Using SIESTA at the PW91 level, we searched for the biaxial strain in the (0001) plane giving B2SbAs (P3m1) a maximum zone-centre phonon frequency without LO shift of 652 cm⁻¹, within 1 cm⁻¹. The settings open to us are limited to -2.4, -1.6, -0.8 and 0 %.

A first calculation at 0 % yields 649 cm⁻¹. Starting from an extreme setting gave a value below the target. That leaves only the settings on one side, and -0.8 % comes next, at 653 cm⁻¹.

That falls within the tolerance, which ends the search after two runs. Between the runs, an exact 652 cm⁻¹ corresponds to roughly -0.600 %.